We want the biaxial strain in the (0001) plane at which Ga3InSe3S (P3m1) has a mean nearest-neighbour distance of 2.488 Å, give or take 0.001 Å, and find it with PBE+D3(BJ) in VASP. We can run calculations at -2.4, -1.6, -0.8 and 0 % and at no other settings.

Starting at 0 %, the result is 2.490 Å. As stretching a crystal usually moves its atoms apart, and the result so far is too high, -1.6 % is tried next. It yields 2.476 Å. Since the results at -1.6 % and 0 % bracket the target, we try -0.8 %, which lies between them, and get 2.483 Å. The search ends without a match. -0.8 % and 0 % are adjacent settings whose results bracket 2.488 Å, yet both fall outside the tolerance. 0 % comes closest, giving 2.490 Å. Interpolating linearly between them puts the target at roughly -0.23 %.